The aim is to establish, by vdW-DF-cx calculations in SIESTA, the pressure at which the mean nearest-neighbour distance of HgPbTe2 (R-3m) equals 3.0561 Å to within 0.0030 Å. Runs are limited to 0, 1, 2 and 3 GPa, and no intermediate settings are available.

Starting at 0 GPa, the value obtained is 3.0949 Å. With the current result too high, the search moves to 2 GPa, because pressure usually brings the atoms closer together. The new value is 3.0576 Å. This meets the target of 3.0561 Å within tolerance. The search is complete after two runs.